Selecting a crystal by ionisation energy among films with (11-20) faces that contain sulfur

Task: among 13 films with (11-20) faces that contain sulfur, find one with an ionisation energy of 4.07 eV (tolerance 0.08 eV). Method: r2SCAN, in VASP, one candidate per run. Values of mean nearest-neighbour distance from earlier calculations are as follows.

| candidate | crystal structure | film | mean nearest-neighbour distance (Å) |
|---|---|---|---|
| NaYS2(11-20) | R-3m | 5.9 Å | 2.682 |
| MgBeHgS3(11-20) | P3m1 | 7.7 Å | 2.242 |
| BaS(11-20) | NiAs type | 10.9 Å | 3.093 |
| Pb2TeS(11-20) | R-3m | 6.5 Å | 2.929 |
| Be4CdSe2S3(11-20) | R3m | 5.4 Å | 2.117 |
| NaYbS2(11-20) | R-3m | 5.8 Å | 2.639 |
| MgHg2S3(11-20) | P3m1 | 4.1 Å | 2.420 |
| Cd5Te4S(11-20) | R3m | 9.0 Å | 2.705 |
| MgCdSeS(11-20) | P3m1 | 6.3 Å | 2.454 |
| CdPbTeS(11-20) | R3m | 6.3 Å | 2.681 |
| Mg3HgSe2S2(11-20) | P3m1 | 10.4 Å | 2.467 |
| MgHg2Te2S(11-20) | P3m1 | 4.5 Å | 2.579 |
| CsLuS2(11-20) | R-3m | 7.9 Å | 2.811 |

Trend for films with (11-20) faces that contain sulfur from earlier results: larger mean nearest-neighbour distance, mostly lower ionisation energy. The candidates are chosen accordingly.

First, Cd5Te4S(11-20). Result: 5.66 eV. Above the target, so the choice moves to a larger mean nearest-neighbour distance. BaS(11-20) (3.093 Å) gives 4.12 eV. The target is 4.07 eV, and this crystal meets it. Total: two runs.